The target is a density of 5.25 g/cm³, within 0.20 g/cm³. The candidates are 11 crystals of three elements. They are calculated one after the other with PBE in VASP. For guidance, here is the known mean atomic mass of each candidate:

```
candidate,mean atomic mass (u)
TaWGe (P3m1),145.81
AlGa2N3 (P6_3mc),34.74
Ca6GaN5 (P6_3/mcm),31.69
Si3GeC (C2/m),33.78
HfTiO4 (Pmmm),48.39
GaIn3As4 (R3m),89.23
Lu2Al3In3 (Pmm2),96.92
Zn2CrFe (P4/mmm),59.65
SiGeSn2 (P2/m),84.53
VMnO3 (R-3),30.78
Ga5InN6 (Pm),45.62
```

Earlier work on crystals of three elements links mean atomic mass to density. A higher mean atomic mass mostly comes with a higher density. The choice of candidates follows this.

1. For the first candidate, SiGeSn2, the density is 4.83 g/cm³.
2. The value falls short. A higher mean atomic mass should help, so GaIn3As4 (89.23 u) is next. It gives 5.26 g/cm³.

Its result meets the target of 5.25 g/cm³. This crystal is the answer.